**Which pressure gives AlGaIn2S6 (R3) the volume per atom I want**

The question here is which pressure gives AlGaIn2S6 (R3) a volume per atom of 19.7 Å³, within 0.1 Å³. I calculated it with PBE in VASP. I have 0, 1, 2 and 4 GPa to choose from when setting up runs, and nothing in between.

I began with 4 GPa and got 19.4 Å³. The result so far is too low. Since pressure lowers the volume per atom, I moved to 1 GPa, which gives 20.1 Å³. Drawing a straight line through the last two results puts the target near 2.7 GPa. So next is 2 GPa, giving 19.9 Å³. Result of the search: no setting fits. 19.7 Å³ falls between the results for the neighbouring settings 2 GPa and 4 GPa, outside the tolerance of both. Closest is 2 GPa (19.9 Å³). A straight line through the two results crosses the target at about 2.8 GPa.

The table below lists every run from this page in the order they were done.

```
pressure (GPa)  volume per atom (Å³)
4                               19.4
1                               20.1
2                               19.9
```